This search asks which pressure gives ZnHgSeS (P3m1) a lattice parameter c of 6.7169 Å, within 0.0020 Å. The calculations are done with r2SCAN in GPAW 26.7.0. Runs can be done at 0, 0.5, 1 and 1.5 GPa, but not at any setting in between or beyond.

The search begins at 0.5 GPa, with a result of 6.7310 Å. So far the value is too high. Since pressure usually shortens the lattice parameters, the next setting to try is 1 GPa, which gives 6.7181 Å. That meets the target of 6.7169 Å. The search is complete after two runs.